**Searching sheets that contain chlorine for a chosen maximum atomic spin moment**

Among 11 sheets that contain chlorine, we looked for one with a maximum atomic spin moment of 1.777 μB, allowing 0.080 μB, and evaluated the candidates one by one with r2SCAN in GPAW 26.7.0.

The mean nearest-neighbour distance of every candidate is available from earlier calculations and is collected here.

| candidate | mean nearest-neighbour distance (Å) |
|---|---|
| CrCl3 | 2.3516 |
| VCrCl6 | 2.3589 |
| MnCl2 | 2.5446 |
| Cr2I2Br3Cl | 2.5163 |
| VClO | 2.1061 |
| Cr2Br3Cl3 | 2.4171 |
| FeCl3 | 2.3867 |
| CoCl2 | 2.4371 |
| VCl3 | 2.3840 |
| Cr2IBr3Cl2 | 2.4639 |
| FeCl2 | 2.4630 |

Earlier results for sheets that contain chlorine show that those with a larger mean nearest-neighbour distance mostly have a larger maximum atomic spin moment, which guides the choice among these candidates. The search began with CrCl3, with a result of 2.750 μB. This is too high, so we turned to a crystal with a smaller mean nearest-neighbour distance: VClO, whose mean nearest-neighbour distance is 2.1061 Å, gives 1.826 μB. With this the target of 1.777 μB is met within the tolerance, and this crystal is the answer.